Strain along [001] under uniaxial stress as a control on the volume per atom of Sr3V2O7 (I4/mmm)

For Sr3V2O7 (I4/mmm), the question is which strain along [001] under uniaxial stress yields a volume per atom of 12.23 Å³ within 0.01 Å³. Calculations with PBEsol, carried out in SIESTA, provide the answer. No settings other than -2, -1, 0, +1 and +2 % were considered in the runs.

The first run, at 0 %, gives 12.15 Å³.
The current value is too low, and the physics offers a clear guide here: stretching a crystal usually gives it more volume. Following this, the search turns to +1 %, where the value is 12.21 Å³.
The value approached the target but did not reach it. Moving on to +2 %, the result is 12.28 Å³.
The search ends without a suitable setting. The target, 12.23 Å³, falls between the results for +1 % and +2 %, two adjacent settings, and neither lies within the tolerance. The nearer result is that of +1 %, at 12.21 Å³. Interpolating linearly between them suggests the target would be reached near +1.3 %.